# Finding the strain along [111] under uniaxial stress at which SiGe (zinc blende) has the volume per atom we want

The goal is a volume per atom of 21.286 Å³ for SiGe (zinc blende), within 0.030 Å³. We look for the strain along [111] under uniaxial stress that gives it. The runs use Tersoff in LAMMPS. The catch is that runs exist for -2, -1, 0, +1 and +2 % and for nothing in between.

The search begins at -2 %, which gives 21.005 Å³.
The value came out too low. What we know is that stretching a crystal usually gives it more volume. So -1 % is the sensible next step. It gives 21.138 Å³.
The last two runs define a straight line. That line reaches the target around +0.1 %. So we go to 0 %, which gives 21.272 Å³.
This is close enough to 21.286 Å³. We are done, after three runs.